Among 10 films with (001) faces, which one has a minimum direct gap of 1.67 eV, within 0.08 eV? LDA calculations in VASP are run for one candidate at a time. The mean nearest-neighbour distance of each candidate is known from earlier calculations. The table lists them.

```
candidate      crystal structure                     film  mean nearest-neighbour distance (Å)
Ba2SrS3(001)                   –   9 Å, Ba at the surface                                 2.95
BaCO3(001)                  Pnma                   17.7 Å                                 1.56
Mg2SO(001)                     –    8 Å, S at the surface                                 2.12
Mg4ZnO5(001)                Immm                    7.4 Å                                 2.01
AlGaO3(001)                 C2/m                   22.0 Å                                 1.83
BaSrSnO4(001)                  –  13 Å, Sr at the surface                                 2.21
SiO2(001)               P4_32_12                   12.0 Å                                 1.59
ZrHfO4(001)               P2_1/c                    8.0 Å                                 2.00
Ba2SnO4(001)                   –  13 Å, Ba at the surface                                 2.24
MgSe(001)              rock salt                    5.4 Å                                 2.61
```

For films with (001) faces, earlier results indicate that the minimum direct gap is mostly smaller where the mean nearest-neighbour distance is larger. The search uses this to decide which candidate to try.

The search starts with ZrHfO4(001). The result is 3.31 eV. This is too high. The next candidate is MgSe(001), whose mean nearest-neighbour distance is larger, at 2.61 Å. It gives 2.54 eV. That is too high. So the next candidate has a larger mean nearest-neighbour distance: Ba2SrS3(001), with 2.95 Å. It gives 1.72 eV. That matches 1.67 eV. Search done after three runs.